The question was which of 12 crystals that contain arsenic had a volume per atom of 9.22 Å³, within 0.60 Å³. The volume per atom was calculated for one candidate at a time with PBEsol in the unnamed code. The following table gives the known mean atomic mass of each candidate.

| candidate | structure | mean atomic mass (u) |
|---|---|---|
| B6As | R-3m | 20 |
| BAs | R3m | 43 |
| Ca3As2 | P-3m1 | 54 |
| Nb2AsC | P6_3/mmc | 68 |
| GaInTlAs3 | C222_1 | 102 |
| Al2As | R-3m | 43 |
| LaAs | rock salt | 107 |
| FeAs | CsCl type | 65 |
| CdGeAs2 | P-4m2 | 84 |
| NbAs | CsCl type | 84 |
| BAs | rock salt | 43 |
| AlAs | zinc blende | 51 |

The search was guided by a trend seen earlier for crystals that contain arsenic: where the mean atomic mass was higher, the volume per atom was mostly larger as well.

For the first candidate, FeAs, the result was 12.25 Å³. Since the value exceeded the target, the next candidate was Ca3As2, with a lower mean atomic mass of 54 u. Its result was 27.05 Å³. Ca3As2 went against the expected trend, moving away from the target, which showed that more than the mean atomic mass mattered. A candidate with a lower mean atomic mass was needed because the result was too high. B6As, with 20 u, gave 9.16 Å³. This was the crystal sought, and the search ended after three runs.